**Picking out one of the crystals of the CsCl type by its bulk modulus**

So here's the problem: of 14 crystals of the CsCl type, which one has a bulk modulus of 69.6 GPa, to within 7.0 GPa? We'll compute the bulk modulus one candidate at a time, with SevenNet-l3i5 in SevenNet.

Earlier calculations give us the mean nearest-neighbour distance for each candidate. They are collected here:

```
candidate	mean nearest-neighbour distance (Å)
HfCu	2.8020
FeSi	2.4049
SrMg	3.6291
ScCd	3.0721
CuIr	2.5770
AlNi	2.4996
MnNi	2.5265
AlRh	2.6030
YCu	3.0122
TiCu	2.6669
VMn	2.4899
AlCo	2.4721
AlIr	2.6128
ScAg	2.9806
```

The choice is guided by earlier results for crystals of the CsCl type, in which a larger mean nearest-neighbour distance mostly came with a lower bulk modulus.

Let's begin with AlIr. Its bulk modulus is 237.0 GPa. The result is above the target, so we pick a crystal with a larger mean nearest-neighbour distance, namely SrMg at 3.6291 Å, and get 22.5 GPa. Since that's too low, we look for a smaller mean nearest-neighbour distance. For ScCd the mean nearest-neighbour distance is 3.0721 Å, and the result is 60.7 GPa. Using a straight line through the two latest results, we'd want a mean nearest-neighbour distance of about 2.9423 Å. Among those left, ScAg is nearest at 2.9806 Å, and its result is 69.5 GPa. So this crystal is the match, and the search ends after four runs.